## Target mean nearest-neighbour distance: candidates among crystals that contain antimony

The task is to find a mean nearest-neighbour distance of 2.965 Å, within 0.020 Å, among 10 crystals that contain antimony. Candidates are calculated one at a time using PBE+D3 in SIESTA 5.4.2.

The known mean atomic mass of all candidates is listed in the following table.

| candidate | mean atomic mass (u) |
|---|---|
| In4SbAsP2 (Cm) | 89.74 |
| Sb4Se3SI4 (Pm) | 105.30 |
| Al4SbAsP2 (Cm) | 45.82 |
| GaIn2Sb3 (Cm) | 110.77 |
| Ga4SbAsP2 (Cm) | 67.19 |
| LiSbSe2 (P4/nmm) | 71.66 |
| Sb2Te3 (R-3m) | 125.26 |
| AlGaInSb3 (Cm) | 96.13 |
| AlGa3SbAs2P (Pm) | 67.34 |
| Ga4Sb2AsP (Pm) | 78.54 |

For crystals that contain antimony, earlier results link a higher mean atomic mass to a larger mean nearest-neighbour distance in most cases. Candidates are picked with this in mind.

The first result, for AlGa3SbAs2P, is 2.466 Å. Too low. The next choice is Sb2Te3, whose mean atomic mass of 125.26 u is higher, and its result is 3.074 Å. From the last two results, a linear estimate points to a mean atomic mass of roughly 114.88 u. Among those left, GaIn2Sb3 is closest with 110.77 u. It returns 2.756 Å. Status: no match found. The rule guiding the search, together with the results so far, puts the required mean atomic mass between 110.77 u and 125.26 u. None of the candidates not yet computed lies there. Closest result: Sb2Te3, with 3.074 Å.